### Thickness of a film with (10-10) faces as a control on the mean nearest-neighbour distance of GaAs (wurtzite)

We ask at which thickness of a film with (10-10) faces the mean nearest-neighbour distance of GaAs (wurtzite) reaches 2.382 Å, within 0.001 Å, and answer this with calculations using LDA in VASP 6.6.1. We restrict the runs to 3.4, 6.9, 10.3 and 13.7 Å, and no intermediate settings are computed.

At 13.7 Å, the first calculation yields 2.404 Å. With the first run at the edge of the range and its value too high, every remaining candidate lies on one side. The search turns to 6.9 Å and obtains 2.386 Å.

Still short of the target after a step in the right direction, the search proceeds to 3.4 Å and finds 2.382 Å. This meets the target of 2.382 Å within the tolerance, so no further runs are needed.

All of these runs appear in the following table, in the order in which they were carried out.

| thickness (Å) | mean nearest-neighbour distance (Å) |
|---|---|
| 13.7 | 2.404 |
| 6.9 | 2.386 |
| 3.4 | 2.382 |